Objective: find the biaxial strain in the (010) plane at which the in-plane stress of Si7Ge (C2/m) reaches −1.67 GPa, within 0.30 GPa. Method: Tersoff calculations in LAMMPS 22 Jul 2025. The accessible settings are limited to -1.5, -0.75, +0.75 and +1.5 %.

Starting at +0.75 %, the calculation gives 1.45 GPa. The current value is too high. Since more stretching needs more tensile stress, the next run uses −0.75 %. It gives −1.49 GPa. The target of −1.67 GPa is met within tolerance, and the search stops here.